A target minimum direct gap among crystals that contain gallium

We screen 13 crystals that contain gallium for a minimum direct gap of 0.68 eV, with a tolerance of 0.06 eV. Each calculation uses r2SCAN+D3(BJ) in GPAW 26.7.0 and treats a single candidate. Structural relaxation preceded these calculations and used PBE.

For guidance, the known mean atomic mass of each candidate appears below.

| candidate | structure | mean atomic mass (u) |
|---|---|---|
| GaAlAs2 | P3m1 | 61.6 |
| Ga3AsP2 | Imm2 | 57.7 |
| Ga2Se3 | Cc | 75.3 |
| ZnGa4CdO8 | C2/m | 41.8 |
| LiGaSe2 | R3m | 58.7 |
| Al2Ga3InN6 | P3m1 | 38.5 |
| AlGa4P5 | Imm2 | 46.1 |
| GaInAsP | P3m1 | 72.6 |
| BaNaGaF6 | P312 | 38.2 |
| Ga3InAs3P | Pmm2 | 72.5 |
| GaAlP2 | P-4m2 | 39.7 |
| BaGaCuF6 | P312 | 42.7 |
| GaN | zinc blende | 41.9 |

The choice of candidates follows a trend in earlier results for crystals that contain gallium. There, a higher mean atomic mass mostly comes with a smaller minimum direct gap. We compute AlGa4P5 first and obtain 2.07 eV. This exceeds the target. The next candidate has a higher mean atomic mass. We choose Ga3AsP2, with 57.7 u, which yields 1.58 eV. The result is too high. We therefore pick a crystal with a higher mean atomic mass: GaAlAs2, at 61.6 u. It gives 1.26 eV. The last two results define a straight line. It meets the target at a mean atomic mass of roughly 68.7 u. We take Ga3InAs3P (72.5 u), the nearest candidate left, and obtain 0.66 eV. The search is complete after four runs, as this crystal meets the target within the tolerance.